Which of 8 crystals of space group P-4m2 that contain phosphorus has a minimum direct gap of 0.62 eV, within 0.03 eV? We calculate the minimum direct gap one candidate at a time with PBEsol in VASP. For every candidate, the mean atomic mass is known in advance. Here they are:

| candidate | mean atomic mass (u) |
|---|---|
| Ga4As3P | 66.83 |
| Al2AsP | 39.96 |
| Al2SbP | 51.67 |
| Al3GaIn2P6 | 47.18 |
| RbSrInP2 | 69.97 |
| Ga3AsP2 | 57.67 |
| AlIn3P4 | 61.92 |
| Ga3InP4 | 55.99 |

Past results for crystals of space group P-4m2 that contain phosphorus point the way: a higher mean atomic mass has mostly come with a smaller minimum direct gap, and the choice follows from that.

First up is Al3GaIn2P6, with a minimum direct gap of 1.54 eV. Being too high, this points towards a higher mean atomic mass. The candidate RbSrInP2, with a mean atomic mass of 69.97 u, gives 0.64 eV. With that, the crystal we were after is found, after two runs.